**Matching a wanted Debye temperature among crystals of three elements**

Among 15 crystals of three elements, we look for one with a Debye temperature of 648.48 K, within 20.00 K. The Debye temperature is calculated with rev-vdW-DF2 in CP2K for one candidate after another.

Earlier calculations give the following values of mean nearest-neighbour distance for the candidates.

| candidate | structure | mean nearest-neighbour distance (Å) |
|---|---|---|
| SrHfN2 | R-3m | 2.35 |
| HfTaGe2 | P4/mmm | 2.67 |
| Ta3InC | Pm-3m | 2.34 |
| Cd2TeSe | P4/mmm | 2.96 |
| Mg2AlIn | P2/m | 3.06 |
| SrZrN2 | R-3m | 2.38 |
| LaSn2Pb | P4/mmm | 3.48 |
| Ge2TeSe | P4/mmm | 2.94 |
| Pb2TeSe | P4/mmm | 3.22 |
| CaGeO3 | cubic perovskite | 2.05 |
| Pb4Te3S | Pm-3m | 3.24 |
| HfNbC2 | P4/mmm | 2.27 |
| Sn2TeSe | P4/mmm | 3.15 |
| Si3Ge5Pb2 | I-4m2 | 2.53 |
| B3AsP2 | Imm2 | 1.98 |

Among crystals of three elements, a larger mean nearest-neighbour distance has mostly gone together with a lower Debye temperature in earlier results, and this guides our choice.

1. The first candidate is Mg2AlIn, and its Debye temperature comes out as 271.35 K.
2. Since we are below the target, we choose a crystal with a smaller mean nearest-neighbour distance. SrHfN2, at 2.35 Å, gives 507.28 K.
3. We fall short of the target, so the next candidate is B3AsP2, with a smaller mean nearest-neighbour distance of 1.98 Å. Its result is 885.98 K.
4. The last two results, joined by a straight line, reach the target at a mean nearest-neighbour distance of roughly 2.21 Å. HfNbC2, with 2.27 Å, is the nearest candidate left, and its result is 642.15 K.

This crystal meets the requirement, which completes the search.